Among 12 crystals of space group C2/m, one with a shear modulus of 98.54 GPa, within 5.00 GPa, was to be found. Candidates were calculated one at a time with PET-OMat-S in UPET. Listed below is the volume per atom of each candidate, taken from earlier calculations.

| candidate | volume per atom (Å³) |
|---|---|
| Ti5Nb2N7 | 10.0 |
| Hf4ZnAu | 20.2 |
| Hf4CN3 | 11.9 |
| Fe7Ni | 11.5 |
| Ni4WMo | 12.3 |
| AgHgPd2 | 17.3 |
| LiCrS2 | 15.9 |
| LiZr2S4 | 20.6 |
| PdIr4 | 14.6 |
| ZrHf2TiN4 | 11.4 |
| Co3Ni | 10.8 |
| Ta3NbC4 | 11.3 |

Earlier results for crystals of space group C2/m show that those with a larger volume per atom mostly have a lower shear modulus, and this was used to guide the choice of candidates. A value of 74.88 GPa was obtained for Fe7Ni, the first candidate. Too low a result was obtained, and the next candidate, Ti5Nb2N7, was picked for its smaller volume per atom of 10.0 Å³. Its result is 140.65 GPa. The last two results, joined by a straight line, reach the target at a volume per atom of about 11.0 Å³. The candidate nearest to this, Co3Ni (10.8 Å³), gave 96.67 GPa. With this value the target of 98.54 GPa is reached within the tolerance, and this crystal was taken as the answer after three runs.